## Finding a crystal with a chosen formation energy among crystals that contain cobalt

There are 10 crystals that contain cobalt to choose from. The target is a formation energy of −1.4241 eV/atom, with a tolerance of 0.0200 eV/atom. The candidates are calculated one after another with LDA in VASP 6.6.1. For each candidate, the mean nearest-neighbour distance is already known from earlier work. The table shows these values.

| candidate | structure | mean nearest-neighbour distance (Å) |
|---|---|---|
| ScNbCo2Sn2 | R3m | 2.5340 |
| TiTa3Co8 | P3m1 | 2.4385 |
| Co2NiPdGe4 | Pm | 2.3368 |
| CoRuSi4 | P4/mmm | 2.3068 |
| Zn4CdCoO6 | R3 | 1.9542 |
| TiCoSi4 | Amm2 | 2.4114 |
| CoNi2IrSi8 | C2/m | 2.3093 |
| MnCoAs | P4/nmm | 2.3229 |
| Nb3Co7Mo3 | R3m | 2.4447 |
| MgCo2S4 | spinel | 2.2541 |

Earlier results for crystals that contain cobalt show a trend. Those with a larger mean nearest-neighbour distance mostly have a higher formation energy. We use this to guide the choice.

1. First, Co2NiPdGe4 is calculated. The result is −0.3849 eV/atom.
2. This is too high. The next choice is Zn4CdCoO6, which has a smaller mean nearest-neighbour distance of 1.9542 Å. Its result is −1.4357 eV/atom.

The target of −1.4241 eV/atom is met within the tolerance. The search over crystals took two runs.